Calculations with rev-vdW-DF2 in VASP 6.6.1 are performed on one candidate at a time to find which of 12 crystals of space group Pm has a formation energy of -1.029 eV/atom, within 0.070 eV/atom. The following table lists the candidates together with their volume per atom, taken from earlier calculations.

| candidate | volume per atom (Å³) |
|---|---|
| Ge3SnSe4 | 24.4 |
| Ge4SeS3 | 21.5 |
| SnPb3O4 | 19.2 |
| TaWS4 | 18.5 |
| TaMoO4 | 12.0 |
| MgGeO2 | 14.6 |
| Sn4Te3Se5 | 30.5 |
| Ge3SnTe4 | 29.0 |
| Mg2ZnCu3O6 | 10.0 |
| Ge4Se3S | 22.9 |
| Ge3SnS4 | 21.8 |
| Hf2Sn2Se3S5 | 24.0 |

The choice of candidates was guided by earlier results for crystals of space group Pm, according to which those with a larger volume per atom mostly show a higher formation energy.

A value of -0.108 eV/atom is found for the first candidate, Ge3SnTe4. The result lies above the target. Accordingly, Ge4SeS3, whose volume per atom of 21.5 Å³ is smaller, is calculated next and gives -0.356 eV/atom. This result is too high, so a crystal with a smaller volume per atom is taken next: MgGeO2, with a volume per atom of 14.6 Å³. It gives -1.922 eV/atom. A linear estimate from the two most recent results suggests a volume per atom of roughly 18.5 Å³. The closest candidate left is TaWS4, at 18.5 Å³, which yields -1.077 eV/atom. This crystal meets the target within the tolerance and is thus the one being looked for.